**Search for the share of Si replaced by Ge that gives Si3N4 (Fd-3m) the wanted mean nearest-neighbour distance**

Here the question is at what share of Si replaced by Ge the mean nearest-neighbour distance of Si3N4 (Fd-3m) comes to 1.8793 Å within 0.0050 Å, and it is answered by r2SCAN calculations run in VASP. Runs are restricted to 0, 33.3, 50, 83.3 and 100 %.

The search begins at 100 %, where the result is 1.9305 Å. The first run was made at one end of the available range, and its result was too high. Only settings on one side of it therefore remain, and the next run uses 50 %, which gives 1.8898 Å. From a straight line through the two most recent results, the target should be met at roughly 37 %. At 33.3 %, the nearest available setting, the result is 1.8773 Å. The result meets the target of 1.8793 Å within the tolerance, which ends the search.

Below, the complete set of runs described in this section is given in the sequence in which they were made.

```json
[
  {"share replaced (%)": 100, "mean nearest-neighbour distance (Å)": 1.9305},
  {"share replaced (%)": 50, "mean nearest-neighbour distance (Å)": 1.8898},
  {"share replaced (%)": 33.3, "mean nearest-neighbour distance (Å)": 1.8773}
]
```